The goal is a crystal with a band gap of 6.4 eV, within 0.2 eV. The candidates are 9 crystals of two elements. We compute them one after another with r2SCAN0 in VASP.

The table below lists the known mean atomic mass of each candidate.

```
candidate  structure  mean atomic mass (u)
PbTe       CsCl type                167.40
CaO        rock salt                 28.04
KF         rock salt                 29.05
ZrSe2      CdI2 type                 83.06
ZnS         wurtzite                 48.72
CsI        CsCl type                129.91
RbBr       CsCl type                 82.69
KCl        CsCl type                 37.27
NaI        CsCl type                 74.95
```

Among crystals of two elements, those with a higher mean atomic mass mostly have a smaller band gap, according to earlier results. The search uses this trend. The search begins with KF. Its band gap is 9.4 eV. This exceeds the target. The next candidate has a higher mean atomic mass. We choose RbBr, with 82.69 u, which yields 6.4 eV. This lies within the tolerance, so this crystal is the one looked for.